Finding the biaxial strain in the (0001) plane at which HfMo2N3 (P-6m2) reaches the wanted in-plane stress

At which biaxial strain in the (0001) plane does the in-plane stress of HfMo2N3 (P-6m2) come to -16.935 GPa, within 1.000 GPa? We answer this with PBEsol calculations in VASP. The available settings are limited to -2.4, -1.2, +1.2 and +2.4 %.

At -1.2 %, the first run gives -7.672 GPa.

So far the result is too high, and more stretching needs more tensile stress. The search therefore moves to -2.4 %, giving -16.274 GPa.

-16.274 GPa at -2.4 % meets the target of -16.935 GPa. Total: two runs.